### Finding the strain along [010] under uniaxial stress at which NbMnP (Pnma) attains a chosen mean nearest-neighbour distance

The aim here is to find at which strain along [010] under uniaxial stress the mean nearest-neighbour distance of NbMnP (Pnma) comes to 2.380 Å, within 0.001 Å. I answer this with PBE calculations in VASP. Calculations can be carried out only at the following settings: -3, -2, -1 and 0 %.

I started the search at 0 %, which gave 2.393 Å. Given that stretching a crystal usually moves its atoms apart, and that the value so far was too high, the appropriate next setting was -2 %. At this setting I found 2.386 Å. The last two runs, joined by a straight line, point to about -3.7 %. At -3 %, the closest available setting, I obtained 2.380 Å. This lies within the tolerance around the target of 2.380 Å, so I ended the search after three runs.

The runs discussed so far are summarised below, in the order in which I made them.

```
strain (%)  mean nearest-neighbour distance (Å)
0                                         2.393
-2                                        2.386
-3                                        2.380
```